# Finding the share of Se replaced by N that gives ScSe (rock salt) its target volume per atom

This memo tracks a search: for ScSe (rock salt), what share of Se replaced by N brings the volume per atom to 20.79 Å³ within 0.50 Å³? Each run uses PBE in VASP. For this study, runs are limited to 0, 25, 50, 75 and 100 %, with nothing in between.

First up is 50 %, giving 16.21 Å³. Since the result is too low and a single run gives no direction, we add a run at 0 %, which gives 20.58 Å³. That result is within the tolerance, which wraps up the search after two runs.